### Finding the share of Si replaced by Sn for a target lattice parameter a in Si3N4 (P6_3/m)

For Si3N4 (P6_3/m), the share of Si replaced by Sn is varied until the lattice parameter a reaches 8.54 Å, within 0.06 Å. Each value comes from HSE06 in VASP. Runs are restricted to 0, 16.7, 50, 83.3 and 100 %, and no other settings can be requested.

We start at 100 % and obtain 8.83 Å. 50 % is tried next and gives 8.27 Å. It was the only direction left, because the first run used an extreme setting and its value was too high. A linear estimate from the last two points puts the target near 74 %. We run at 83.3 %, the closest setting, and get 8.57 Å. That is close enough to the target of 8.54 Å, and no further runs are needed.